For Pb4TeSeS2 (Pm), the biaxial strain in the (100) plane is sought at which the minimum direct gap equals 1.457 eV within a tolerance of 0.010 eV. The calculations use PBE0@PBE in GPAW 26.7.0. The geometries on which these values rest were obtained by relaxation with rev-vdW-DF2. At settings other than 0, +0.75, +1.5 and +2.25 %, no runs could be done.

The search begins at 0 %, where the result is 1.278 eV. Since the search began at an end of the range and the result there is too low, only one side of the range is left to examine. The calculation at +1.5 % gives 1.454 eV. This result is close enough to the target of 1.457 eV, so the search stops here, after two runs in total.